For Ca5CdO6 (Cm), the strain along [100] under uniaxial stress that gives a transverse strain of −0.216 % within 0.040 % is determined with PET-OMAD-S, using UPET. Calculations can be carried out at -1.5, -0.75, +0.75 and +1.5 % and at no other settings.

The first run, at −1.5 %, gives 0.456 %. Because a crystal that is stretched in one direction usually shrinks across it, and the value so far is too high, the search was moved to −0.75 %. A value of 0.226 % was found. A straight-line estimate through the last two points gives about +0.69 %. The nearest available setting is +0.75 %, and it yields −0.223 %. The search is concluded after three runs. The setting +0.75 % gives −0.223 %, which meets the target of −0.216 %.

The runs described above are collected in the following table in chronological order.

```
strain (%)  transverse strain (%)
−1.5                        0.456
−0.75                       0.226
0.75                       −0.223
```